# Which biaxial strain in the (10-10) plane gives SiGe (P-6m2) the wanted mean nearest-neighbour distance

Here is how I found the biaxial strain in the (10-10) plane at which SiGe (P-6m2) has a mean nearest-neighbour distance of 2.3687 Å, to within 0.0010 Å. All runs were done with Tersoff in LAMMPS. The settings open to us are -1.5, -1, -0.5 and 0 %, and no other values can be run.

At 0 %, the first calculation came out at 2.3758 Å.

The value so far was too high, and since stretching a crystal usually moves its atoms apart, the next setting had to lie on the side that corrects this. I chose -1 %, which gave 2.3622 Å.

Drawing a straight line through the last two results puts the target at roughly -0.52 %. The closest setting I could use was -0.5 %, and there the result was 2.3689 Å.

Since this lies within the tolerance, the search was complete after three runs.

The runs I mentioned are gathered in the following table, in the same order as I ran them.

```
strain (%)  mean nearest-neighbour distance (Å)
0                                        2.3758
-1                                       2.3622
-0.5                                     2.3689
```